# Matching a desired effective electron mass within a set of crystals that contain cadmium

Which of 12 crystals that contain cadmium reaches an effective electron mass of 0.168 mₑ, within 0.010 mₑ? To answer this, I computed the effective electron mass of one candidate at a time with PBE in VASP. The band gap of every candidate is known from earlier calculations and is given in the following table.

```
candidate,band gap (eV)
Li4ZnCd3P4 (P-43m),0.8
Zn3CdHg2S6 (P1),0.9
Cd6SeS5 (P3m1),0.7
Cd8Te6SeS (Pmm2),0.5
Zn4Cd4TeSeS6 (Fmm2),0.8
Cd5Te4Se (R3m),0.3
ZnCd2TeS2 (Imm2),0.5
ZnCd2TeSe2 (Imm2),0.4
Mg2ZnCdSe4 (Cm),1.5
K3Cd2Cl7 (I4/mmm),2.5
Tl2Cd2I3Cl3 (P-4m2),0.8
CdPb4Te4Se (R3m),0.7
```

Among crystals that contain cadmium, a larger band gap has in earlier calculations mostly gone together with a larger effective electron mass, and I relied on this to choose the next candidate.

I began with ZnCd2TeSe2 and found an effective electron mass of 0.054 mₑ. This is too low, so I turned to a crystal with a larger band gap: Zn3CdHg2S6, whose band gap is 0.9 eV. It gave 0.106 mₑ. A linear estimate from the last two results places the target near a band gap of 1.5 eV. The nearest remaining candidate is Mg2ZnCdSe4, with 1.5 eV, which gave 0.140 mₑ. The result lies below the target, which calls for a larger band gap. I took K3Cd2Cl7, at 2.5 eV, and its calculation gave 0.438 mₑ. After four runs, the search ends without a match. The results so far, together with the rule that guided the search, place the wanted crystal at a band gap between 1.5 eV and 2.5 eV, yet none of the untried candidates falls in that interval. The closest value I obtained was 0.140 mₑ, for Mg2ZnCdSe4.